We sought the biaxial strain in the (0001) plane at which the maximum zone-centre phonon frequency without LO shift of WMoTe2S2 (P-6m2) reaches 412.20 cm⁻¹ within 0.50 cm⁻¹, using PBE+D3(BJ) calculations in VASP. Calculations are available only at the following settings: -1.5, -0.75, 0, +0.75 and +1.5 %.

At +1.5 %, the calculation gives 401.49 cm⁻¹. A value below the target at the limiting setting restricted the search to the settings on the opposite side. Accordingly, +0.75 % was chosen for the second run, and it gave 402.82 cm⁻¹. The previous change moved the value toward the target without reaching it. Proceeding further, to 0 %, yields 404.16 cm⁻¹.

The value approached the target but did not reach it. A run further along, at -0.75 %, gives 407.86 cm⁻¹. Drawing a straight line through the two most recent runs gives an estimate of about -1.63 %. The nearest setting available is -1.5 %, which yields 412.23 cm⁻¹. The result is within the tolerance, so no further runs were required.